Using G0W0@PBE as run in ABINIT, calculations are performed for HfSeS (P3m1) at several values of the biaxial strain in the (0001) plane until its band gap lies within 0.01 eV of 1.51 eV. Before these calculations, the structures were relaxed with a different method, PBE+D3(BJ). The calculations are possible at the settings 0, +0.5, +1 and +1.5 % and at no others.

At 0 %, the first run gives a value of 1.29 eV. The search began at one of the two extreme settings, and the value obtained there was too low. This leaves only the settings on a single side as options, and +1 % was run next. It gave 1.47 eV. The last step went in the right direction but not far enough, so the next run is made further on, at +1.5 %. It gives 1.51 eV. This is close enough to the target to end the search, which took three runs in total.